We look for the biaxial strain in the (0001) plane that brings the in-plane stress of Si3Ge2SnC2 (P3m1) to −4.739 GPa. A deviation of 0.500 GPa is allowed. The method is LDA, in GPAW 26.7.0. Runs are possible only at -2, -1, +1 and +2 %.

The calculation at +2 % comes first. It gives 4.647 GPa.

The current value is too high. Physics tells us that more stretching needs more tensile stress. This points to +1 %, which gives 2.387 GPa.

A straight line through the last two runs reaches the target at about −2.2 %. The nearest available setting is −2 %. It gives −5.006 GPa.

The result is close enough to −4.739 GPa. The search ends after three runs.